## Choice of the biaxial strain in the (0001) plane for a wanted minimum optical phonon frequency in GeTe (R3m)

For GeTe (R3m), a minimum optical phonon frequency of 98.5 cm⁻¹ is wanted, within 1.0 cm⁻¹. The biaxial strain in the (0001) plane that gives it is found from PBEsol calculations in Quantum ESPRESSO 7.5. Runs are possible only at -3, -2, -1 and 0 %.

A first run at 0 % gives 77.8 cm⁻¹. Too low a value was returned by the first run. That run had been made at an extreme setting. For this reason the remaining candidates all lie on one side, and −1 % is taken next. The result is 89.8 cm⁻¹. A straight line through the last two results points to about −1.7 %. The closest available setting, −2 %, gives 98.7 cm⁻¹. This is within the tolerance, and the search ends.